The question is which pressure brings the lattice parameter b of Ga2Cu2Se3S (C2) to 5.455 Å within 0.004 Å. It is answered by runs with r2SCAN in the unnamed code. Runs are possible only at 0, 1, 2, 3 and 4 GPa.

At 0 GPa, the first calculation gives 5.543 Å. So far the value is too high. It is known that pressure usually shortens the lattice parameters. This points to 2 GPa as the next setting. The result is 5.496 Å.

The linear estimate from the last two runs is about 3.7 GPa. The next run uses the nearest available setting, 4 GPa, and gives 5.454 Å. This is within the tolerance of the target. The search ends with three runs in total.

The runs, in the order in which they were made, are as follows.

| pressure (GPa) | b (Å) |
|---|---|
| 0 | 5.543 |
| 2 | 5.496 |
| 4 | 5.454 |